Search over share of Na replaced by Li for a set band gap of NaRhO2 (R-3m)

The band gap of NaRhO2 (R-3m) should come to 1.239 eV (tolerance 0.008 eV). The share of Na replaced by Li is varied, and each setting is calculated with PBEsol in the unnamed code. Calculations are limited to 0, 33.3, 66.7 and 100 %.

Run 1, at 100 %, yields 1.375 eV.

Too high on the first run, which already used an extreme setting. The remaining choices all lie on one side. Trying 33.3 %: 1.240 eV.

Target reached, and the search ends after two runs.